# Finding a target density among crystals of space group P-6m2 that contain nitrogen

Which of 11 crystals of space group P-6m2 that contain nitrogen has a density of 5.714 g/cm³, within 0.100 g/cm³? I calculated the density with rev-vdW-DF2 in VASP 6.6.1, one candidate at a time. The known mean atomic mass of the candidates is as follows.

| candidate | mean atomic mass (u) |
|---|---|
| GaB5As3N3 | 32.5 |
| Al3B5N8 | 15.4 |
| GaB5Sb3N3 | 44.3 |
| CdSiN2 | 42.1 |
| RuBPN | 39.2 |
| InCdH2N | 48.7 |
| GeSnN2 | 54.8 |
| In2B2AsN3 | 46.0 |
| GaB5P3N3 | 21.6 |
| WMoBr2N2 | 77.9 |
| InB3P2N2 | 29.7 |

I relied on a trend seen in earlier results for crystals of space group P-6m2 that contain nitrogen: where the mean atomic mass is higher, the density is mostly higher as well.

1. For the first candidate, GaB5As3N3, the density is 3.896 g/cm³.
2. Too low, so I looked for a higher mean atomic mass and took InCdH2N (48.7 u). The result is 5.098 g/cm³.
3. A straight line through the last two results puts the target at a mean atomic mass of about 57.0 u. Of the remaining candidates, GeSnN2 comes nearest, at 54.8 u. It gives 5.743 g/cm³.

I therefore take this crystal as the answer to the search, after three runs in total.